Among 13 sheets that contain gallium, we look for one whose band gap is 1.266 eV, allowing 0.050 eV. Each candidate's band gap is calculated in turn using PBE+D3(BJ) in GPAW 26.7.0. We begin from the mean nearest-neighbour distances obtained in earlier calculations, shown for each candidate in the table that follows.

| candidate | form | mean nearest-neighbour distance (Å) |
|---|---|---|
| GaTeCl | single layer | 2.362 |
| Ga8Se7S | single layer | 2.446 |
| Ga4SeS3 | single layer | 2.377 |
| AlGaTe2 | 2 layers | 2.583 |
| GaInSeS | turned 180°, S over Ga | 2.508 |
| Ga5InSe6 | 2 layers | 2.487 |
| GaInTeSe | turned 180°, Te over Se | 2.642 |
| Ga2SeS | turned 180°, S over Ga | 2.419 |
| GaCuI4 | 3 layers | 2.785 |
| Ga3TeSe2 | single layer | 2.496 |
| GaTe | parallel, Te over Te | 2.564 |
| Ga3InSe2S2 | 2 layers | 2.421 |
| GaN | single layer | 1.885 |

For sheets that contain gallium, earlier results indicate that the mean nearest-neighbour distance and the band gap mostly move in opposite directions, with a larger mean nearest-neighbour distance going with a smaller band gap. We let this guide the search.

We start with AlGaTe2 and obtain a band gap of 1.136 eV.

The result is too low, so we pick GaTe, which has a smaller mean nearest-neighbour distance of 2.564 Å. Its calculation gives 1.125 eV.

The result for GaTe moved away from the target, against the rule of thumb, so the mean nearest-neighbour distance is not all that counts. The search continues nonetheless. Since the result is below the target, we turn to a crystal with a smaller mean nearest-neighbour distance, namely GaInSeS (2.508 Å). It gives 1.283 eV.

This is the crystal we were looking for, so the search ends here after three runs.